This workflow searches 13 films with (0001) faces for an electron affinity of 4.508 eV, accepting results within 0.200 eV. Each candidate is calculated in turn with PBE in the unnamed plane-wave code.

Earlier calculations give the following values of band gap for the candidates.

```
candidate,crystal structure,film,band gap (eV)
GaInO3(0001),R-3,14.3 Å,1.583
Mg2TiSnO6(0001),–,"9 Å, Sn at the surface",2.058
MgGeO3(0001),R-3,18.6 Å,3.617
Sn3N4(0001),P6_3/m,6.9 Å,0.270
Rh2O3(0001),R-3c,7.0 Å,0.313
Y2O3(0001),R-3c,10.1 Å,2.310
La2O3(0001),P-3m1,6.2 Å,3.842
Mg2TiGeO6(0001),–,"9 Å, Ge at the surface",3.456
Sc2O3(0001),R-3c,4.8 Å,2.403
TiNiO3(0001),R-3,9.2 Å,0.525
Mg2TiSiO6(0001),–,"9 Å, Si at the surface",3.442
SnO2(0001),P3_221,12.8 Å,1.468
MgTiO3(0001),R-3,18.7 Å,2.273
```

Among films with (0001) faces, a larger band gap has mostly gone with a smaller electron affinity in earlier results. The search uses this to decide which candidate to try.

For the first candidate, TiNiO3(0001), the result is 4.797 eV.

Too high. The next choice is SnO2(0001), whose band gap of 1.468 eV is larger, and it yields 5.895 eV.

The rule of thumb fails for SnO2(0001), whose result lies further from the target. The band gap alone does not decide the outcome, and the search carries on. As the value exceeds the target, a crystal with a larger band gap is chosen next. This is Y2O3(0001), at 2.310 eV, and the result is 1.227 eV.

Linear estimate for the band gap at the target: about 1.718 eV. Nearest remaining candidate: GaInO3(0001), at 1.583 eV, giving 4.518 eV.

The value is close enough to 4.508 eV, so this is the crystal required.